# Target elastic constant C11: candidates among crystals of space group R-3m that contain palladium

Using SevenNet 0.13.0 with SevenNet-l3i5, we calculate the elastic constant C11 of 11 crystals of space group R-3m that contain palladium one by one until one comes to 323 GPa, within 9 GPa. Below is the volume per atom of each candidate, as obtained in earlier calculations.

```
candidate	volume per atom (Å³)
Co2Ni2Pd	11.81
Pd3Bi2O2	18.99
Pd3Bi2Te2	22.93
FePdSi4	14.23
BaPd4O8	16.18
Pd3Bi2Se2	21.75
Cu3Pd3Sn2	15.75
ScZn2AuPd4	15.86
GaPd3BiS2	19.15
CoNi6Pd	11.50
CoPdSi2Ge2	15.41
```

In earlier results for crystals of space group R-3m that contain palladium, the volume per atom and the elastic constant C11 mostly moved in opposite directions, with a larger volume per atom matching a lower elastic constant C11. This informs which candidate comes next. The first candidate is ScZn2AuPd4, and its elastic constant C11 comes out as 166 GPa. The value is short of the target, so we pick CoNi6Pd, whose volume per atom is smaller at 11.50 Å³. The calculation gives 318 GPa. This is within the tolerance, so this crystal is the one sought.